The task: find one of 13 crystals of space group R-3m whose linear thermal expansion coefficient at 300 K is 10.7 ×10⁻⁶/K, within 0.7 ×10⁻⁶/K. We calculate candidates one by one with PBEsol in Quantum ESPRESSO.

We already know the Debye temperature of every candidate from earlier calculations. Here they are.

| candidate | elastic Debye temperature (K) |
|---|---|
| TiNb2B6 | 990.3 |
| RbLaSe2 | 209.5 |
| NaHF2 | 327.9 |
| Al2PN | 585.6 |
| LaOF | 392.5 |
| LiYTe2 | 224.5 |
| CdGeN2 | 479.7 |
| MgGeN2 | 818.9 |
| Ti2VB6 | 1196.7 |
| Hf2VB6 | 779.5 |
| Zr2AlB6 | 933.6 |
| TaMo2B6 | 709.3 |
| Zr2VB6 | 964.0 |

Earlier data on crystals of space group R-3m show a trend. Those with a higher Debye temperature mostly have a smaller linear thermal expansion coefficient at 300 K. We let this trend guide the search.

Candidate one is NaHF2. The calculation gives 31.0 ×10⁻⁶/K.

Above the target. Next comes Ti2VB6, with a higher Debye temperature of 1196.7 K. It gives 4.9 ×10⁻⁶/K.

The linear estimate gives a Debye temperature of about 1003.6 K. Of the crystals left, TiNb2B6 lies nearest, at 990.3 K. We get 5.0 ×10⁻⁶/K.

This is too low. So we pick a crystal with a lower Debye temperature: Hf2VB6, with 779.5 K. It gives 5.2 ×10⁻⁶/K.

Too low. CdGeN2 has a lower Debye temperature, 479.7 K. Its result is 11.0 ×10⁻⁶/K.

CdGeN2 gives 11.0 ×10⁻⁶/K, which meets the target of 10.7 ×10⁻⁶/K. We stop after five runs.